Finding the biaxial strain in the (001) plane at which ZrSiS (P4/nmm) reaches a target density

We want the biaxial strain in the (001) plane at which ZrSiS (P4/nmm) has a density of 5.09 g/cm³. A tolerance of 0.02 g/cm³ is allowed. The runs use MACE-MPA-0+D3(BJ) in MACE. Only -2.4, -1.2, 0, +1.2 and +2.4 % can be used as settings.

First run: 0 %. Result: 5.14 g/cm³. We try +2.4 % next, because the value is too high and stretching a crystal usually lowers its density. The run gives 4.97 g/cm³. The linear estimate from the last two runs is about +0.7 %. We take +1.2 %, the closest available setting. The result is 5.06 g/cm³. Result: no setting works. 0 % and +1.2 % sit next to each other and bracket 5.09 g/cm³. Neither is close enough. The nearest is +1.2 % at 5.06 g/cm³. Interpolating linearly between them gives about +0.7 %.